## Choosing the biaxial strain in the (010) plane that gives ZrCu (Cm) a target strain normal to the plane

In this exercise we ask at which biaxial strain in the (010) plane the strain normal to the plane of ZrCu (Cm) reaches 1.10 %, within 0.20 %. We answer it with PBEsol calculations in VASP. For this exercise, a calculation can be done at -2, -1, +1 and +2 %, but not in between or beyond these values.

We start at +2 %. The result is -2.08 %. So far the result is too low. Here it helps that a crystal that is stretched in a plane usually gets thinner across it. Following that, we move to +1 %, which gives -1.00 %. Drawing a straight line through the last two points, we expect the target near -0.9 %. We run the closest setting, -1 %, and get 0.96 %. This is within the tolerance, so the search ends here.